Target: a mean nearest-neighbour distance of 2.6265 Å for InAs (wurtzite), to within 0.0006 Å, by varying the biaxial strain in the (0001) plane. Calculations were done with GFN1-xTB in tblite. We can carry out calculations at -0.5, 0, +0.5 and +1 %, and at no other settings.

Starting at 0 %, we obtain 2.6326 Å. Because stretching a crystal usually moves its atoms apart, a result that is too high calls for a move towards -0.5 %. That run gives 2.6264 Å.

That falls within the tolerance, which ends the search after two runs. Interpolated between the runs, -0.492 % would give 2.6265 Å exactly.